The question is at which pressure the density of La2HfPbO6 (R-3) reaches 8.39 g/cm³, within 0.02 g/cm³. I answered it with PBEsol calculations in the unnamed code. The runs are limited to 0, 1.5, 3 and 6 GPa.

The first run, at 0 GPa, gives 7.89 g/cm³.

The current value is too low. The relevant fact here is that pressure raises the density. Following it, the next setting is 1.5 GPa. That run gives 8.02 g/cm³.

The linear estimate from the last two runs is about 5.8 GPa. I used 6 GPa, the closest setting, and got 8.38 g/cm³.

This is close enough to 8.39 g/cm³. The search ends after three runs.